Tuning the density of ZrVP (Pnma) by biaxial strain in the (100) plane

I need the biaxial strain in the (100) plane at which ZrVP (Pnma) has a density of 6.54 g/cm³, with a tolerance of 0.01 g/cm³. To find it I ran PBEsol calculations in GPAW at several settings. My runs are limited to -1.5, -1, -0.5 and 0 %.

Starting point: 0 %, with a result of 6.42 g/cm³. The value so far is too low. Since stretching a crystal usually lowers its density, I moved to -1 %, which gave 6.50 g/cm³. A straight line through the last two runs reaches the target at about -1.50 %. The nearest available setting is -1.5 %, which gives 6.54 g/cm³. That is within tolerance, so I stopped there.